The aim was a minimum direct gap of 2.865 eV for Li3Sb (Fm-3m), with a tolerance of 0.010 eV, reached by varying the pressure. All runs were done in SIESTA 5.4.2 at the PBE level. Runs were available for 0, 3, 6 and 9 GPa, and only for these.

The first run, at 0 GPa, gave 2.196 eV. Next came 3 GPa, which gave 2.693 eV. It was chosen because the first run, made at an extreme setting, had given a value that was too low, leaving settings on one side only. The step had been in the right direction but too short. The next run, at 6 GPa, went further and gave 2.870 eV. With this the target of 2.865 eV was met within the tolerance, and the search stopped.

The following table records every run in the order it was made.

```
pressure (GPa)  minimum direct gap (eV)
0                                 2.196
3                                 2.693
6                                 2.870
```